Which of 8 crystals that contain rubidium has a bulk modulus of 20.05 GPa, within 0.50 GPa? The bulk modulus is calculated with PET-MAD-S 1.6 in UPET, one candidate at a time.

Earlier calculations give the formation energy for every candidate, as shown in the following table.

\begin{tabular}{lrr}
\hline
candidate & structure & formation energy (eV/atom) \\
\hline
Cs3RbI4 & Im-3m & -1.8875 \\
Rb4TaGaF12 & P-3m1 & -3.2699 \\
RbKAs2F12 & P-1 & -2.6671 \\
Rb4VGaF12 & P-3m1 & -3.0889 \\
Cs4RbF5 & C2/m & -2.8798 \\
Cs2Rb2PCl & R-3m & -0.9300 \\
RbKZrF6 & P-3m1 & -3.6984 \\
Rb4NbGaF12 & P-3m1 & -3.2165 \\
\hline
\end{tabular}

Among crystals that contain rubidium, a higher formation energy has mostly gone with a lower bulk modulus in earlier results, and the search uses this as a guide. For the first candidate, RbKZrF6, the bulk modulus comes out as 29.56 GPa. This is too high, so a crystal with a higher formation energy is next: RbKAs2F12, with a formation energy of −2.6671 eV/atom. It gives 20.17 GPa. This crystal meets the target of 20.05 GPa within the tolerance, and the search stops.